The task is to find the biaxial strain in the (001) plane at which SrTaNO2 (I4/mcm) has a volume per atom of 12.8 Å³, within 0.1 Å³. The calculations use PBEsol in VASP 6.6.1. Runs are possible only at -2.4, -1.2, 0, +1.2 and +2.4 %.

The first run is at +1.2 % and gives 13.1 Å³. So far the value is too high. It is known that stretching a crystal usually gives it more volume. This points to 0 % as the next setting. The result is 12.8 Å³. This lies within the tolerance. The search ends after two runs.